Looking through crystals that contain carbon for the right volume per atom

Which of these 13 crystals that contain carbon has a volume per atom of 9.3 Å³, within 0.2 Å³? I calculated the volume per atom one candidate at a time with r2SCAN+D3(BJ) in the unnamed plane-wave code.

Each candidate's mean atomic mass is already available. The list:

| candidate | structure | mean atomic mass (u) |
|---|---|---|
| GeSiC2 | P-6m2 | 31 |
| HfNbCN | C2 | 74 |
| RuC3Br2O3 | C2/m | 38 |
| H4CN2O | P2_12_12 | 8 |
| SiC | P6_3mc | 20 |
| HfNbCN | P2_1/m | 74 |
| AgCNO | Ama2 | 37 |
| GeC | P3m1 | 42 |
| ZnH6C2 | P2_1/c | 11 |
| SnH9C3Cl | P2_1/m | 14 |
| H5C5N3O | P-1 | 9 |
| H4SeCN2 | P-42_1m | 15 |
| TeH4C9N2 | C2/m | 17 |

Among crystals that contain carbon, a higher mean atomic mass has mostly gone with a larger volume per atom in earlier results, so the search uses that as a guide. The first run is for GeC: 11.8 Å³. The result is above the target, so the next candidate should have a lower mean atomic mass. SiC has 20 u and comes out at 10.2 Å³. A straight line through the last two results puts the target at a mean atomic mass of about 8 u. Among the remaining candidates, H4CN2O comes nearest, at 8 u. It gives 8.1 Å³. A linear estimate from the two most recent results suggests a mean atomic mass of approximately 15 u. The nearest remaining candidate is H4SeCN2, with 15 u, which yields 13.7 Å³. That's too high, so next is a crystal with a lower mean atomic mass: H5C5N3O, at 9 u. It gives 9.3 Å³. That matches the target of 9.3 Å³, and the search is done after five runs.